## Searching among crystals of four elements for a target volume per atom

The task is to find, among 11 crystals of four elements, a crystal whose volume per atom is 8.39 Å³ to within 0.60 Å³. Candidates are computed one by one with PBEsol in VASP 6.6.1. For each candidate the mean atomic mass is known in advance, as shown in the following table.

| candidate | structure | mean atomic mass (u) |
|---|---|---|
| Sc4TiPN4 | Cm | 31 |
| Cd4PbSe2S3 | I4mm | 91 |
| MgCd2Te2S | I-4m2 | 89 |
| AlIn3Ag4Se8 | C2 | 90 |
| PdIr5SiGe2 | Amm2 | 138 |
| Li2TiZnH8 | P-1 | 11 |
| Si3GeSn2As8 | Pm | 71 |
| SnPbSO2 | P4/mmm | 78 |
| Sc8AlInN10 | P4/m | 32 |
| YSc2Al2N5 | R3m | 30 |
| HfTi2Pb3Se9 | Cmmm | 107 |

Earlier results for crystals of four elements show that those with a higher mean atomic mass mostly have a larger volume per atom. This guides the choice of the next candidate.

For the first candidate, SnPbSO2, the calculation gives 16.85 Å³. Too high. The next candidate, Sc8AlInN10, has a lower mean atomic mass (32 u) and gives 11.10 Å³. The value exceeds the target, so we turn to a crystal with a lower mean atomic mass. For YSc2Al2N5, at 30 u, the result is 10.65 Å³. To bring the value down, we pick Li2TiZnH8, whose mean atomic mass of 11 u is lower. This yields 8.18 Å³. Since the result lies within the tolerance, this is the crystal sought and no further candidates need checking.